Among 13 crystals that contain niobium, we seek one whose mean nearest-neighbour distance is 2.1438 Å within 0.0200 Å, calculating candidates one by one with MACE-MPA-0 in MACE. For each candidate, the mean atomic mass is available beforehand, as shown below.

| candidate | mean atomic mass (u) |
|---|---|
| HfNb2CN2 (I4mm) | 67 |
| NbO2 (rutile) | 42 |
| Zr2TiNbN4 (Pmmm) | 47 |
| CsLaNb2O7 (P4/mmm) | 52 |
| TaNb2V3C6 (P-6) | 49 |
| NbPS (Immm) | 52 |
| TiNbCo4 (F-43m) | 63 |
| TaNb7C8 (P2/m) | 58 |
| NbMo3 (Pm-3n) | 95 |
| Zr2NbC3 (P-3m1) | 52 |
| Sr3Hf2NbO9 (P4/mmm) | 57 |
| Zr2HfNbO8 (I-42m) | 48 |
| ZrNbC2 (P4/nmm) | 52 |

Earlier results for crystals that contain niobium show that those with a higher mean atomic mass mostly have a larger mean nearest-neighbour distance, and this guides the choice of candidate.

Starting with TaNb2V3C6, one obtains a mean nearest-neighbour distance of 2.0369 Å. As the result falls short of the target, the next candidate should have a higher mean atomic mass. Sr3Hf2NbO9, with 57 u, yields 2.2266 Å. This is too high, so a crystal with a lower mean atomic mass is taken next: CsLaNb2O7, whose mean atomic mass is 52 u. It gives 2.1396 Å. As the value lies within the tolerance of the target, this crystal is the one sought, found after three runs.